In this example we had 9 crystals of space group P6_3/mmc and wanted to find one with a density of states near the Fermi level of 0.149 states/eV per atom, within 0.030 states/eV per atom. We calculated the density of states near the Fermi level with PBEsol in GPAW, one candidate at a time.

Earlier calculations had given us the mean nearest-neighbour distance for each candidate. The table below lists them.

```
candidate  mean nearest-neighbour distance (Å)
ReC2                                     2.107
LuAl3                                    2.829
Pd                                       2.738
OsB2                                     1.970
Ru2B3                                    2.044
CrNiGe                                   2.409
Fe2Ge                                    2.389
Ir3Mo                                    2.696
AgBC                                     1.988
```

We used a trend seen in earlier results for crystals of space group P6_3/mmc: those with a larger mean nearest-neighbour distance mostly had a higher density of states near the Fermi level. This guided which candidate we picked.

Our first calculation was for CrNiGe, which gave 0.767 states/eV per atom.

The result was above the target. We therefore picked Ru2B3, with a smaller mean nearest-neighbour distance of 2.044 Å, and got 0.201 states/eV per atom.

A straight line through the last two results gave about 2.010 Å for the mean nearest-neighbour distance we needed. The closest candidate still available was AgBC, at 1.988 Å, and it gave 0.146 states/eV per atom.

That was close enough, and we had found the crystal we were after.